We search for the share of Ge replaced by C that brings the formation energy of Si5Ge3Sn2 (Cm) to 0.323 eV/atom within 0.010 eV/atom, using PBEsol in VASP. We can run calculations only at 0, 33.3, 66.7 and 100 %.

A first calculation at 0 % returns 0.061 eV/atom. The search opens at the extreme end of the range, and the result there is too low. That leaves settings on one side only. We run 66.7 % next and obtain 0.246 eV/atom. From the last two runs, a linear estimate gives about 94 %. The closest setting is 100 %, and it gives 0.328 eV/atom. The result lies within the tolerance, which ends the search after three runs.